Finding the biaxial strain in the (001) plane that gives Al3InO6 (Cm) a target minimum direct gap

We look for the biaxial strain in the (001) plane that brings the minimum direct gap of Al3InO6 (Cm) to 4.207 eV, allowing a deviation of 0.010 eV. Each run uses r2SCAN in VASP 6.6.1. The geometry of each crystal was taken from a previous relaxation with PBEsol. We are restricted to runs at -1.6, -0.8, 0, +0.8 and +1.6 %.

At 0 %, the first calculation gives 4.062 eV. Too low so far. To learn which way the value moves, we make a second run at +1.6 %, which gives 3.910 eV. From a straight line through the two latest points, the target should be near −1.53 %. At −1.6 %, the nearest possible setting, we get 4.208 eV. Since this value lies within the tolerance, no further run is needed.